## A survey of sheets that contain tin for a chosen ionisation energy

We seek, among 12 sheets that contain tin, a crystal whose ionisation energy equals 4.345 eV to within 0.100 eV, calculating the ionisation energy of each candidate in turn with GPAW using HSE06@PBE. Before these calculations, all structures were relaxed using rev-vdW-DF2. The table below lists the band gap of each candidate, taken from earlier calculations.

| candidate | form | band gap (eV) |
|---|---|---|
| GeSnSb4Te8 | single layer | 0.9 |
| Ge6Sn2Se5S3 | single layer | 1.5 |
| PtSn3Se8 | 2 layers | 1.3 |
| PtSnSe3S | 2 layers | 1.1 |
| GeSnPI | single layer | 1.5 |
| Sn2TeSe | single layer | 1.0 |
| GeSnBi4Te8 | single layer | 1.0 |
| SnSO4 | single layer | 5.6 |
| MgSnO2 | single layer | 2.8 |
| SnPbBr4 | single layer | 3.1 |
| SnPb2O3 | 2 layers | 2.0 |
| CdSnP2S6 | 2 layers | 2.3 |

Among sheets that contain tin, earlier results indicate that a larger band gap mostly goes together with a higher ionisation energy, which served as a guide in selecting the next candidate.

The search starts with MgSnO2, for which the calculation gives 5.765 eV. Too high a result leads next to PtSn3Se8, whose band gap of 1.3 eV is smaller, and the calculation gives 6.158 eV. The result for PtSn3Se8 has moved away from the target, contrary to the rule of thumb, so the band gap is evidently not all that matters. Because the last value is too high, Sn2TeSe is chosen next for its smaller band gap of 1.0 eV, yielding 4.302 eV. This crystal is therefore the one that was sought, and the search ended there.